Finding the strain along [010] under uniaxial stress at which Cr2AsP (Pmn2_1) reaches the wanted mean nearest-neighbour distance

To see where the mean nearest-neighbour distance of Cr2AsP (Pmn2_1) comes to 2.3407 Å within 0.0008 Å, I varied the strain along [010] under uniaxial stress and calculated each case with PBE in VASP. Of all the settings, only 0, +1, +2 and +3 % are open to me for runs.

I began with 0 %, which gave 2.3354 Å. The value so far was too low. Since stretching a crystal usually moves its atoms apart, I knew which side to go to, and the next run at +2 % gave 2.3459 Å. The last two runs, joined by a straight line, point to about +1.0 %. I went with +1 %, the closest I could do, which gave 2.3405 Å. Close enough to the target, so I stopped here.

Below are all the runs I just described, in the order I made them.

| strain (%) | mean nearest-neighbour distance (Å) |
|---|---|
| 0 | 2.3354 |
| 2 | 2.3459 |
| 1 | 2.3405 |